The question addressed here is which biaxial strain in the (0001) plane brings the density of Ga4TeSe3 (P3m1) to 5.14 g/cm³, to within 0.01 g/cm³, and it is answered by a series of PET-OMat-S+D3(BJ) calculations with UPET. Runs are available at 0, +0.8, +1.6 and +2.4 % and at no other setting.

At +2.4 %, the starting point of the search, the result is 5.03 g/cm³.

As the current result is too low and stretching a crystal usually lowers its density, the search continues on the side this indicates, with +1.6 %. That run gives 5.09 g/cm³.

A straight line through the last two runs reaches the target at about +0.93 %. The nearest available setting is +0.8 %, and there the calculation gives 5.14 g/cm³.

Since this falls inside the tolerance, the search ends, after three runs in total.